Calculations with PBEsol in GPAW are carried out at several settings of biaxial strain in the (001) plane in order to determine where the volume per atom of Mg3Cd4Te6Se (Cm) reaches 33.000 Å³, within 0.050 Å³. Runs can be carried out at -2, -1, 0, +1 and +2 % only.

The first run, at 0 %, gives 32.650 Å³. With the value too low, the relation that stretching a crystal usually gives it more volume determines the side on which to continue. The run at +1 % returns 32.901 Å³. Moving in the same direction as before, the next run is made at +2 %. It gives 33.137 Å³. The target of 33.000 Å³ lies between the results for +1 % and +2 %, which are neighbouring settings, but neither result is within the tolerance. The closer of the two is +1 %, with 32.901 Å³. Linear interpolation between the two results places the target at about +1.4 %.